We want the biaxial strain in the (001) plane at which MgZn4O5 (I-4) has a volume per atom of 11.790 Å³, to within 0.003 Å³. The runs below use rigid-ion Morse in LAMMPS. For this question, the choice is limited to -2, -1, 0, +1 and +2 %, since those are the only settings at which runs are possible.

At +2 %, the result is 11.797 Å³. At this point the result is too high. It is known that stretching a crystal usually gives it more volume. Following that, the next run uses +1 %, and the value there is 11.780 Å³. The target of 11.790 Å³ is bracketed by +1 % and +2 %, two neighbouring settings, and no available setting hits it within the tolerance. We report +2 % as the closest, at 11.797 Å³. Drawing a straight line between the two results gives a crossing at about +1.6 %.